Which of 10 films that contain indium has an ionisation energy of 5.3 eV, within a tolerance of 0.1 eV? To answer this, the ionisation energy of individual candidates is calculated in turn with PBE in SIESTA. Structural relaxation had been carried out beforehand with PBEsol, and the resulting structures were used without further change.

The following table lists the band gap of the candidates, taken from earlier calculations.

| candidate | crystal structure | film | band gap (eV) |
|---|---|---|---|
| Al2Ga2InSb5(11-20) | R3m | 8.8 Å | 0.73 |
| AlInAs2(11-20) | R3m | 8.3 Å | 1.24 |
| AlIn4As3P2(100) | C2 | 14.0 Å | 0.96 |
| Al3In2As3P2(11-20) | R3m | 8.1 Å | 1.27 |
| GaInAs2(11-20) | P3m1 | 6.2 Å | 0.88 |
| YAlInN3(11-20) | P3m1 | 8.1 Å | 0.86 |
| AlIn2Cu3O6(010) | C2/m | 9.5 Å | 0.40 |
| Ga4InAs2P3(11-20) | R3m | 7.9 Å | 1.20 |
| Y2ScInN4(010) | C2/m | 8.4 Å | 0.45 |
| AlIn4As2P3(11-20) | R3m | 4.2 Å | 1.86 |

Among films that contain indium, a larger band gap has generally been found to accompany a higher ionisation energy in earlier results. The selection of candidates is guided accordingly.

1. For GaInAs2(11-20), the first crystal considered, the ionisation energy comes out as 5.1 eV.
2. The result is below the target, which points to a crystal with a larger band gap. For Ga4InAs2P3(11-20), with a band gap of 1.20 eV, the value obtained is 5.1 eV.
3. Since the result falls short of the target, the next candidate is chosen with a larger band gap. This is Al3In2As3P2(11-20), with a band gap of 1.27 eV, and its calculation yields 5.2 eV.

As this value is within the tolerance of the target, the search is concluded, and this crystal is the one sought.